Identifying a crystal with a given bulk modulus among crystals of three elements

Using MACE-MPA-0+D3(BJ) in MACE, we calculate the bulk modulus of 10 crystals of three elements one by one until a value of 24.74 GPa, within 5.00 GPa, is found.

The mean nearest-neighbour distance of each candidate is known from earlier calculations and is listed in the following table.

```json
[
  {"candidate": "Si2N2O", "structure": "Cmc2_1", "mean nearest-neighbour distance (Å)": 1.67},
  {"candidate": "CuAgCl2", "structure": "P4/mmm", "mean nearest-neighbour distance (Å)": 2.65},
  {"candidate": "GeSeS", "structure": "P3m1", "mean nearest-neighbour distance (Å)": 2.47},
  {"candidate": "In2BP3", "structure": "Imm2", "mean nearest-neighbour distance (Å)": 2.17},
  {"candidate": "GePTe3", "structure": "R-3", "mean nearest-neighbour distance (Å)": 2.61},
  {"candidate": "GaIn3Te4", "structure": "P3m1", "mean nearest-neighbour distance (Å)": 2.74},
  {"candidate": "NbBiO4", "structure": "P2/c", "mean nearest-neighbour distance (Å)": 2.01},
  {"candidate": "InSbSe3", "structure": "R3m", "mean nearest-neighbour distance (Å)": 2.77},
  {"candidate": "Al5Ga2As7", "structure": "C2", "mean nearest-neighbour distance (Å)": 2.45},
  {"candidate": "Hf5SiN8", "structure": "R-3m", "mean nearest-neighbour distance (Å)": 2.02}
]
```

For crystals of three elements, earlier results indicate that the bulk modulus is mostly lower when the mean nearest-neighbour distance is larger. The search makes use of this.

A first calculation for NbBiO4 yields 144.25 GPa.

Since the result is too high, the next candidate should have a larger mean nearest-neighbour distance. We choose GaIn3Te4, with 2.74 Å, and obtain 22.51 GPa.

The search thus ends with this crystal, which meets the target within the tolerance.